We searched for the biaxial strain in the (001) plane at which the volume per atom of CsKY2Cd2N4 (I-42m) equals 23.7 Å³ to within 0.1 Å³. All runs used PBEsol as implemented in VASP 6.6.1. The calculations are limited to -1.6, -0.8, 0, +0.8 and +1.6 %.

The starting point was 0 %, which gave 23.1 Å³. So far the result is too low. It is known that stretching a crystal usually gives it more volume. The search therefore moves to +1.6 %. There the value is 23.7 Å³. This meets the tolerance. In total, the search required two runs.